The question here concerns BaSrTi2O6 (P4/mmm): what pressure brings its minimum direct gap to 3.226 eV, give or take 0.004 eV? Calculations with HSEsol, carried out in VASP, provide the answer. Before these calculations, the crystal structures had been relaxed with a different method, namely PBE. A run is possible at each of 0, 1.5, 3 and 6 GPa, and these are the only settings we can use.

A first calculation at 0 GPa returns 3.195 eV. With the first setting at the end of the range giving a value that is too low, there is only one direction left in which to look. The search therefore continues with 1.5 GPa, which yields 3.218 eV. Moving further in the same direction, to 3 GPa, follows from the last step having come up short. The result there is 3.240 eV. Although the target of 3.226 eV lies between the results for 1.5 GPa and 3 GPa, which are neighbours among the available settings, neither result is within the tolerance, so no setting meets the requirement. The nearest is 1.5 GPa, giving 3.218 eV. Interpolating linearly between the two suggests that the target would be reached at roughly 2.0 GPa.